What biaxial strain in its plane gives VClO (single layer) the mean nearest-neighbour distance we want?

The aim is to find the biaxial strain in its plane that gives VClO (single layer) a mean nearest-neighbour distance of 2.127 Å, within 0.003 Å. This is worked out with a series of calculations using SevenNet-l3i5 in SevenNet. The choice is limited to the settings that can actually be calculated, namely -2.4, -1.2, 0, +1.2 and +2.4 %.

At 0 %, the first calculation comes out at 2.142 Å. Physics gives a clear hint here, since stretching a crystal usually moves its atoms apart. As the value so far is too high, the next step is -1.2 %, which yields 2.129 Å. This meets the target of 2.127 Å within the tolerance, so no further runs are needed. In all, the search took two runs.